Tuning the density of ScPb2SbO6 (Imm2) by biaxial strain in the (100) plane

Which biaxial strain in the (100) plane gives ScPb2SbO6 (Imm2) a density of 8.11 g/cm³? The tolerance is 0.01 g/cm³. Runs with PBE in VASP settle this. Runs are available only at the following settings: -2.4, -1.6, -0.8 and 0 %.

At 0 % the result is 8.02 g/cm³. The result up to now is too low. The relevant fact is that stretching a crystal usually lowers its density. This points toward −0.8 %. At −0.8 % the value is 8.11 g/cm³. This value counts as a match for the target of 8.11 g/cm³. The search ends here.